# Selecting a crystal from crystals that contain tellurium by its minimum direct gap

Goal: one of 9 crystals that contain tellurium with a minimum direct gap of 0.84 eV, within 0.06 eV. Candidates are calculated singly with PW91 in FLEUR. The geometries come from a prior relaxation carried out with LDA. For every candidate, the mean atomic mass is known in advance and given below.

| candidate | structure | mean atomic mass (u) |
|---|---|---|
| BaCuTeF | P4/nmm | 87 |
| BaAgTeF | P4/nmm | 98 |
| BaLiTeF | P4/nmm | 73 |
| BaAuTeF | P4/nmm | 120 |
| GeSnTe2 | Cm | 112 |
| Pb3TeSeS | P3m1 | 143 |
| Cd2TeSe | P3m1 | 108 |
| Pb4Te3Se | R-3m | 161 |
| Cd4Te3Se | P-43m | 114 |

Earlier results for crystals that contain tellurium show that those with a higher mean atomic mass mostly have a smaller value of minimum direct gap. I use this to choose the next candidate. First I calculate GeSnTe2 and get 0.24 eV. Since this falls short, the next candidate should have a lower mean atomic mass. I choose BaCuTeF, at 87 u, and get 0.85 eV. The result lies within the tolerance, so this crystal is the one sought.